Runs with PBEsol in Quantum ESPRESSO are used to locate the thickness of a film with (10-10) faces at which the mean nearest-neighbour distance of LiIO3 (P6_3) equals 1.8628 Å, within 0.0010 Å. The calculations can be done at 4.7, 9.4, 14 and 18.7 Å and at no other settings.

Run 1, at 4.7 Å, gives 1.8491 Å.

The starting setting was the end of the available range, and its value was too low. The search can move in one direction only. Next: 9.4 Å, giving 1.8622 Å.

The target was 1.8628 Å, and this result is within tolerance. Done.